Which of 10 crystals of three elements has a mean nearest-neighbour distance of 1.8959 Å (tolerance 0.0400 Å)? Candidates are evaluated sequentially with r2SCAN+SOC in the unnamed plane-wave code.

Prior values of mean atomic mass for every candidate are given in the table below.

| candidate | structure | mean atomic mass (u) |
|---|---|---|
| Pd4SiGe3 | P2_1/m | 84 |
| ZrHfC2 | R-3m | 73 |
| ZnWN2 | P6_3/mmc | 69 |
| CdPbS2 | P4/mmm | 96 |
| YTaC2 | R-3m | 73 |
| Mg5ZnTe6 | P-31m | 79 |
| SrGeF6 | Fm-3m | 34 |
| Mg2TaPt3 | P4/mmm | 136 |
| TaMo3N4 | P-6m2 | 66 |
| Ge2SnN4 | Pm | 46 |

Candidates are ordered using a trend found earlier for crystals of three elements, in which a higher mean atomic mass mostly goes with a larger mean nearest-neighbour distance.

The first candidate, Mg2TaPt3, gives a mean nearest-neighbour distance of 2.7627 Å.

Since the result is too high, the next candidate has a lower mean atomic mass. ZrHfC2, with 73 u, gives 2.3308 Å.

This is above the target, so the next candidate has a lower mean atomic mass: SrGeF6, with a mean atomic mass of 34 u. It gives 1.8748 Å.

This crystal meets the criterion. The search ends after three runs.